## Which pressure gives Al3InAs4 (P-43m) the wanted electronic permittivity

Goal: find the pressure at which the electronic permittivity of Al3InAs4 (P-43m) reaches 8.80, within 0.02. Calculations with r2SCAN in the unnamed code are used to answer this. Runs can be done at 0, 1.5, 3 and 6 GPa only.

A first run is made at 0 GPa and gives 9.00.
With the starting run at the edge of the range and its value too high, all remaining candidates lie on one side. Result for 1.5 GPa: 8.88.
Drawing a straight line through the two latest results puts the target at about 2.5 GPa, so 3 GPa is used as the nearest available setting. Result: 8.79.
This meets the tolerance. Search finished.